Which of these 9 crystals that contain germanium has a maximum zone-centre phonon frequency without LO shift of 394.0 cm⁻¹, within 20.0 cm⁻¹? I calculated the maximum zone-centre phonon frequency without LO shift one candidate at a time with r2SCAN in the unnamed plane-wave code. From earlier calculations, the volume per atom of each candidate is already known:

| candidate | structure | volume per atom (Å³) |
|---|---|---|
| SrCuGe3 | I4mm | 19.945 |
| RuWGe2 | Heusler | 14.412 |
| SiGe5N8 | R-3m | 9.611 |
| SiGe2 | P-3m1 | 21.798 |
| HfGe2SnO8 | I-4 | 10.341 |
| GeSnPb6 | P-42m | 38.540 |
| SiGe | P6_3mc | 21.297 |
| IrRuSiGe | P4mm | 13.484 |
| GeSn4C3 | P-43m | 18.891 |

The choice leans on earlier results for crystals that contain germanium, where a larger volume per atom has mostly meant a lower maximum zone-centre phonon frequency without LO shift.

I started with RuWGe2, which gives a maximum zone-centre phonon frequency without LO shift of 205.8 cm⁻¹. The result is below the target, so the next candidate should have a smaller volume per atom. SiGe5N8 has 9.611 Å³ and comes out at 877.1 cm⁻¹. The last two results, joined by a straight line, point to a volume per atom of about 13.066 Å³. Among the candidates left, IrRuSiGe is nearest, with 13.484 Å³, and gives 397.2 cm⁻¹. So this crystal is the one, and no further candidates need checking.